At which biaxial strain in the (0001) plane does the maximum zone-centre phonon frequency without LO shift of Ge3Sn (P6_3mc) reach 261.5 cm⁻¹, within 0.6 cm⁻¹? Calculations with r2SCAN in the unnamed plane-wave code answer this. Calculations are available only at the following settings: -1, -0.5, 0, +0.5 and +1 %.

The first run, at 0 %, gives 265.8 cm⁻¹. Too high, then. One result alone does not show the direction, so the next run is at +1 %. The result is 259.3 cm⁻¹. From a straight line through the two most recent results, the target lies at about +0.66 %. So the next run is at +0.5 %, the nearest available setting. It gives 261.1 cm⁻¹. This is within the tolerance of the target, so the search ends here.